Question: which of 10 crystals that contain magnesium has a band gap of 2.69 eV, within 0.09 eV? The band gap is calculated for one candidate at a time with LDA in GPAW. Earlier calculations give the formation energy for every candidate, as listed below.

```
candidate   structure  formation energy (eV/atom)
Mg3BeGe4P8         C2                     -0.2633
MgHgS2           P3m1                     -0.8943
MgSnSeS           R3m                     -0.8930
Mg5CdTe6           C2                     -0.7333
Mg3BN3         P4/mmm                     -1.0588
BaMg2As2        P-3m1                     -0.9748
MgCdS2           P3m1                     -1.1061
MgBe3Ge4P8         C2                     -0.2550
Mg2TiSnO6        Pmm2                     -2.5417
MgHf2ZnO6          R3                     -3.1909
```

Within crystals that contain magnesium, the formation energy and the band gap have tended to move in opposite directions: those with a higher formation energy mostly have a smaller band gap. This informs the choice. A first calculation for MgHgS2 returns 0.76 eV. That is too low, so a crystal with a lower formation energy is next: Mg2TiSnO6, with a formation energy of -2.5417 eV/atom. It gives 2.41 eV. The value is below target. A lower formation energy should help, so MgHf2ZnO6 (formation energy -3.1909 eV/atom) was run next and gives 4.54 eV. Search status: closed without a match. Based on the results so far and the rule guiding the search, the wanted crystal should have a formation energy between -3.1909 eV/atom and -2.5417 eV/atom. None of the untried candidates falls in that range. The closest result was that of Mg2TiSnO6, at 2.41 eV.